The question is at which biaxial strain in its plane the density of states near the Fermi level of FeBr2 (single layer) reaches 0.89 states/eV per atom, within 0.01 states/eV per atom. I answer it with PBEsol calculations in Quantum ESPRESSO 7.5. My calculations are restricted to the settings 0, +1, +2 and +4 %, so I cannot evaluate any value in between.

I start at +2 %. The result is 0.93 states/eV per atom. With the value above the target and only one run done, I probe at 0 %. The result is 0.84 states/eV per atom. The linear estimate from the last two runs is about +1.1 %. The closest setting is +1 %. It gives 0.89 states/eV per atom. The target of 0.89 states/eV per atom is reached at +1 %, with 0.89 states/eV per atom. This concludes the search after three runs.